# A survey of crystals that contain arsenic for a chosen mean nearest-neighbour distance

Which of 8 crystals that contain arsenic has a mean nearest-neighbour distance of 1.91 Å, within 0.01 Å? The mean nearest-neighbour distance is determined for one candidate at a time with UPET using PET-OMat-S. Each candidate's mean atomic mass, known from the outset, is collected in the table that follows.

```
candidate,mean atomic mass (u)
AlIn3BiAs3 (Amm2),100.65
Ga5Sb2As3 (R3m),81.69
PdAs2O6 (P-31m),39.14
In2Pt10AsP (Pmmm),163.31
AlCo2Ag2As (P3m1),72.58
AgHgAsS3 (Cc),79.93
Ga5InAs5P (Cm),72.42
Zn3Al3AsP2S3 (Cm),42.51
```

Since earlier results for crystals that contain arsenic show that those with a higher mean atomic mass mostly have a larger mean nearest-neighbour distance, the mean atomic mass of each candidate offered a guide to where its mean nearest-neighbour distance would lie.

The first calculation, for AlCo2Ag2As, returns 2.44 Å.

Because the last value is too high, PdAs2O6 is chosen next for its lower mean atomic mass of 39.14 u, yielding 1.91 Å.

As this result meets the target within the tolerance, this crystal is the one being looked for, and the search was complete after two runs.